**Biaxial strain in the (001) plane required for a target Fermi velocity in Ca (fcc)**

This entry documents a search for the biaxial strain in the (001) plane at which Ca (fcc) attains a Fermi velocity of 3.389 ×10⁵ m/s (tolerance 0.006 ×10⁵ m/s), using LDA in Elk. Structural relaxation was carried out separately, with PBEsol, before the properties were computed. The search is restricted to the computed settings, namely -4.5, -3, -1.5 and 0 %.

The first run, at 0 %, gives 3.400 ×10⁵ m/s.

A value that is too high at the outermost setting leaves only one direction open. This was the outcome of the first run, and the search continued with -1.5 %, which gave 3.385 ×10⁵ m/s.

The result is close enough to 3.389 ×10⁵ m/s, so no further runs are needed. The search took two runs.